Which of these 12 crystals of space group I-4m2 has a density of 4.812 g/cm³, within 0.200 g/cm³? We calculate the density one candidate at a time with PBEsol in VASP 6.6.1.

The mean atomic mass is already known for every candidate and is listed below.

```
candidate   mean atomic mass (u)
ZrHfGe2O8                     45
Al2InB5N8                     21
Li2NiCuO4                     25
WMoGe                        117
LuTaO4                        70
NbAlSiGeO8                    29
Hg7Se2S5                     123
GaInAsP                       73
Hg5Te3Se2                    154
Al3Ga2As4P                    55
Al2GaSb3                      81
Ga2InP3                       58
```

In earlier results for crystals of space group I-4m2, those with a higher mean atomic mass have tended to show a higher density, and we use that to choose the next candidate.

Our first calculation, for GaInAsP, gives 5.019 g/cm³.

That is too high, so we moved to a crystal with a lower mean atomic mass: LuTaO4, at 70 u. It gives 8.320 g/cm³.

For LuTaO4 the result moved away from the target, which shows that the mean atomic mass alone does not settle it. The search continues. To bring the value down to the target, we chose a crystal with a lower mean atomic mass, namely Al2InB5N8 at 21 u. The result is 4.281 g/cm³.

Too low. Going to a higher mean atomic mass, we tried NbAlSiGeO8 (29 u) and got 4.754 g/cm³.

This is the one we were looking for, found after four runs.